**Which biaxial strain in the (100) plane gives Ti3NbO8 (Pmm2) the wanted mean nearest-neighbour distance**

Question: which biaxial strain in the (100) plane brings the mean nearest-neighbour distance of Ti3NbO8 (Pmm2) to 1.8920 Å, within 0.0010 Å? Method: r2SCAN in VASP 6.6.1. No setting other than 0, +1.5, +3 and +4.5 % is open for a run.

The first calculation is done at 0 %. It gives 1.8734 Å. The last result was too low. The choice of the next setting follows from the fact that stretching a crystal usually moves its atoms apart. That setting is +3 %. It yields 1.8923 Å. The search ends here, after two runs. The result is within the tolerance.